Task: find the pressure at which the band gap of AlF3 (R-3c) reaches 10.566 eV, within 0.040 eV. Each run calculates the band gap with HSE06 in VASP. Before these calculations, each structure was relaxed with PBEsol. Calculations can be run at 0, 2.5, 5 and 10 GPa and at no other settings.

A first run at 0 GPa yields 10.213 eV.

The value from the first run, made at an end of the range, is too low. The settings left all lie on one side. The next run uses 2.5 GPa and yields 10.562 eV.

The tolerance is met, which completes the search after two runs.